The 12 crystals of space group P3m1 are searched for an elastic constant C33 of 86.70 GPa, within 9.00 GPa, by calculating one candidate at a time with MACE-MPA-0 in MACE.

The mean nearest-neighbour distance of each candidate is known from earlier calculations:

```
candidate    mean nearest-neighbour distance (Å)
ZnCdHgSe3                                  2.594
Mo2Si3C5                                   1.916
MnNiPt                                     2.546
Sr3GeSe                                    3.142
Mn5HgTe6                                   2.792
GaIn2SbN4                                  2.122
AlInCO                                     2.022
Ni6Pt2Si3Ge                                2.394
SnPb2SeS2                                  2.984
Ge11C                                      2.353
LiYSeO                                     2.185
LiCrAsBr                                   2.616
```

Among crystals of space group P3m1, those with a larger mean nearest-neighbour distance have mostly had a lower elastic constant C33 in earlier results, and the choice of candidates follows this. Starting with Mn5HgTe6 gives 66.14 GPa. To bring the value up, LiCrAsBr with a smaller mean nearest-neighbour distance (2.616 Å) is calculated next: 82.77 GPa. This crystal meets the target 86.70 GPa within the tolerance and ends the search after two runs.